Calculations with WC in GPAW were used to find the share of Se replaced by S at which MoSe2 (single layer) has a band gap of 1.445 eV, within 0.010 eV. Before these calculations, the structures were relaxed with PBE. The settings at which runs are possible are limited to 0, 16.7, 50, 83.3 and 100 %.

First, a run at 16.7 % was made, giving 1.479 eV. Too high a value was obtained, and one run does not show which way to go. A second run at 50 % gave 1.528 eV. Going in the other direction, a run at 0 % was made, giving 1.441 eV. The tolerance is met by this value, so the search was concluded.